We look for a crystal with an elastic constant C13 of 46.8 GPa, within 1.0 GPa, among 16 crystals of space group I-42d that contain phosphorus. Candidates are calculated one at a time with PET-OMAD-S, using UPET.

The following table gives the mean nearest-neighbour distance of the candidates, based on earlier calculations.

\begin{tabular}{lr}
\hline
candidate & mean nearest-neighbour distance (Å) \\
\hline
GaAlP2 & 2.36 \\
Ga2AsP & 2.38 \\
Al2AsP & 2.39 \\
BeSnP2 & 2.26 \\
SiSnP2 & 2.38 \\
CdSnP2 & 2.53 \\
Ga2SbP & 2.44 \\
ZnSnP2 & 2.40 \\
Si2BP & 2.08 \\
ZnSiP2 & 2.28 \\
CdGeP2 & 2.39 \\
Ga2BiP & 2.46 \\
NaPN2 & 1.84 \\
In2AsP & 2.57 \\
MgGeP2 & 2.38 \\
ZnGeP2 & 2.34 \\
\hline
\end{tabular}

Since earlier results for crystals of space group I-42d that contain phosphorus mostly pair a larger mean nearest-neighbour distance with a lower elastic constant C13, the mean nearest-neighbour distance of each candidate serves as a guide to its elastic constant C13. First, BeSnP2 is calculated, giving 54.9 GPa. This is too high, so the next candidate has a larger mean nearest-neighbour distance: GaAlP2, whose mean nearest-neighbour distance is 2.36 Å. It gives 61.0 GPa. The result for GaAlP2 moved away from the target, against the rule of thumb, so the mean nearest-neighbour distance does not settle the matter on its own. The search continues. Since the value is too high, the next choice is CdSnP2, with a larger mean nearest-neighbour distance of 2.53 Å. The result is 48.0 GPa. A linear estimate puts the target at a mean nearest-neighbour distance of about 2.55 Å. Of the remaining crystals, In2AsP comes closest with 2.57 Å, and its calculation gives 47.3 GPa. This is the crystal the search was looking for.